Mean nearest-neighbour distance of Sr2CaRuO6 (I4/m) as a function of biaxial strain in the (001) plane

Which biaxial strain in the (001) plane brings the mean nearest-neighbour distance of Sr2CaRuO6 (I4/m) to 2.068 Å? We accept results within 0.001 Å. Each run is done with the unnamed code at the HSE06 level. Only the settings -2.4, -1.6, -0.8 and 0 % are available for runs.

Starting point: -0.8 %. This gives 2.063 Å.

The last result is too low. The relevant physics is that stretching a crystal usually moves its atoms apart. 0 % lies on the side this suggests. Its result is 2.068 Å. That is close enough to 2.068 Å. We stop after two runs.